## Finding the biaxial strain in the (0001) plane that gives YSc (WC type) the wanted Fermi velocity

Here we search for the biaxial strain in the (0001) plane at which the Fermi velocity of YSc (WC type) equals 2.42 ×10⁵ m/s to within 0.03 ×10⁵ m/s, using PBEsol in Quantum ESPRESSO 7.5. The workflow supports runs at -2.4, -1.2, 0 and +2.4 % and at no other settings.

The first run, at 0 %, gives 2.36 ×10⁵ m/s.

This is below the target, and one point is not enough to show which way to move. A second run at +2.4 % gives 2.51 ×10⁵ m/s. No available setting meets the target. The neighbouring settings 0 % and +2.4 % bracket 2.42 ×10⁵ m/s, yet both miss the tolerance. Of the two, 0 % comes closest at 2.36 ×10⁵ m/s, and linear interpolation puts the target at about +1.0 %.